### Screening crystals of space group Cmmm by Fermi velocity

We look for a crystal with a Fermi velocity of 6.377 ×10⁵ m/s within 0.100 ×10⁵ m/s among 13 crystals of space group Cmmm. Each candidate gets its own PBEsol calculation in FLEUR. The calculations start from structures already relaxed with PBE.

For each candidate, the mean atomic mass is already known:

```
candidate  mean atomic mass (u)
TiTa                      114.4
HfW                       181.2
TaW                       182.4
CoNi2Pd                    70.7
CrW                       117.9
WMo                       139.9
TiW                       115.9
ZrHfSi2                    81.5
ZrVSi2                     49.6
HfMo                      137.2
ZrW                       137.5
TaMn                      117.9
TaCr                      116.5
```

To choose candidates, we use a trend from earlier results: among crystals of space group Cmmm, a higher mean atomic mass mostly comes with a higher Fermi velocity. A first calculation for CoNi2Pd yields 2.337 ×10⁵ m/s. Since the value is too low, we choose TaW, with a higher mean atomic mass of 182.4 u, and obtain 6.375 ×10⁵ m/s. With this the target 6.377 ×10⁵ m/s is reached, and this crystal is our answer. The search uses two runs.